The aim here is to find the biaxial strain in the (0001) plane for which MgZrGe2O5 (P3m1) has a minimum direct gap of 1.467 eV, to within 0.006 eV. Calculations were carried out with the unnamed code at the r2SCAN+rVV10 level. Runs are available at -0.75, 0, +0.75 and +1.5 % and at no other settings.

At 0 %, the calculated value is 1.511 eV.

Since the first value is above the target and its dependence on the setting is not yet known, a second run at +1.5 % was made. The result is 1.599 eV.

A straight line through the last two runs reaches the target at about −0.75 %. The nearest available setting is −0.75 %, which gives 1.471 eV.

This lies within the tolerance, and the search ends here.